# The ionisation energy of films that contain niobium: a screening for a specified value

Among 11 films that contain niobium, a crystal with an ionisation energy of 7.815 eV, within 0.100 eV, is sought. Candidates are calculated one after another with PBE, using Quantum ESPRESSO.

Values of the mean nearest-neighbour distance from earlier calculations are available for all candidates and are collected below.

| candidate | crystal structure | film | mean nearest-neighbour distance (Å) |
|---|---|---|---|
| LiNbO3(11-20) | R3c | 7.8 Å | 1.879 |
| NbSiC2(11-20) | R3m | 6.4 Å | 1.896 |
| NbAlO4(100) | C2/m | 17.5 Å | 1.873 |
| TiNbO4(001) | P2_1/c | 5.1 Å | 1.891 |
| NbN(110) | I4_1md | 6.2 Å | 2.135 |
| NbMnO4(100) | I-4m2 | 7.9 Å | 1.899 |
| TaNbO5(010) | Cm | 5.8 Å | 1.873 |
| LaNbO4(001) | I4_1/a | 14.7 Å | 1.969 |
| Nb3N5(001) | Cmcm | 10.3 Å | 1.947 |
| NbBO4(110) | I4_1/amd | 8.9 Å | 1.575 |
| Li2TaNbO6(010) | Amm2 | 6.6 Å | 1.878 |

Earlier results show a trend for films that contain niobium: those with a larger mean nearest-neighbour distance mostly have a lower ionisation energy. Candidates are chosen with this in mind. For TiNbO4(001), the first candidate, the result is 4.392 eV. To bring the result up, a candidate with a smaller mean nearest-neighbour distance is needed. The next calculation is for NbAlO4(100), with a mean nearest-neighbour distance of 1.873 Å, and gives 7.595 eV. As the value is too low, a candidate with a smaller mean nearest-neighbour distance is selected, namely NbBO4(110), with 1.575 Å. Its result is 7.865 eV. With this result inside the tolerance, the search identifies this crystal as the one sought.